Target for this series: a mean nearest-neighbour distance of 2.6913 Å for Sb2Se3 (Pnma), within 0.0005 Å, by adjusting the biaxial strain in the (100) plane. Calculations are done with PET-OMat-S+D3(BJ) in UPET. No settings other than -1.5, -0.75, 0, +0.75 and +1.5 % could be computed in this series.

Starting at -0.75 %, the calculation yielded 2.6945 Å. As the value is too high and the direction is not yet known, a second point was calculated at +0.75 %. The result was 2.6901 Å.

A straight line through the last two runs reaches the target at about +0.34 %. The nearest available setting, 0 %, gave 2.6926 Å. No available setting gives a result within the tolerance. The two settings on either side of the target of 2.6913 Å are 0 % and +0.75 %, and the closer of them is +0.75 %, which gave 2.6901 Å. Linear interpolation between their results indicates a setting of about +0.39 %.